At which share of Ga replaced by Al the density of Ga2AsP (P2_1/m) comes to 4.3 g/cm³, within 0.1 g/cm³, is settled here by calculations with r2SCAN in the unnamed code. Only the settings 0, 25, 62.5, 75 and 100 % were available for the runs.

First, 0 % is tried, giving 4.7 g/cm³. A value that is too high at an end of the range leaves just one direction to go. So the search moves to 25 %. This run gives 4.3 g/cm³. This is within the tolerance, so the search ends here.